**Search among crystals that contain zinc for a given longitudinal speed of sound**

Among 12 crystals that contain zinc, one with a longitudinal speed of sound of 4.8 km/s, within 0.2 km/s, is to be found. Candidates are calculated one at a time with MACE-MPA-0 in MACE. Earlier calculations give the following values of mean nearest-neighbour distance for the candidates.

| candidate | mean nearest-neighbour distance (Å) |
|---|---|
| Mg8ZnCdO10 (C2/m) | 2.1047 |
| ZnBeS2 (P-4m2) | 2.1937 |
| ZnAg2O2 (P2_1/c) | 2.0721 |
| Hf4Zn3SnO12 (Im-3) | 2.1141 |
| KLaZnH6 (P3m1) | 1.9895 |
| Zn2CdTe2Se (Cm) | 2.5986 |
| Zn6Te5S (P31m) | 2.5524 |
| ZnPb3Se2S2 (Cm) | 2.6120 |
| Ba2ZnHgO4 (P2) | 2.1629 |
| Zn3Hg2Se4S (R3m) | 2.4914 |
| ScZn2Al3O8 (R-3m) | 1.9588 |
| Zn3Be3Te4Se2 (P1) | 2.4109 |

Previous results for crystals that contain zinc indicate that a larger mean nearest-neighbour distance mostly comes with a lower longitudinal speed of sound. Candidates were chosen with this in mind.

For Ba2ZnHgO4, taken first, the longitudinal speed of sound is 3.7 km/s.

Too low. Next comes KLaZnH6, whose mean nearest-neighbour distance is smaller (1.9895 Å). Result: 4.8 km/s.

This crystal meets the target. The search was completed in two runs.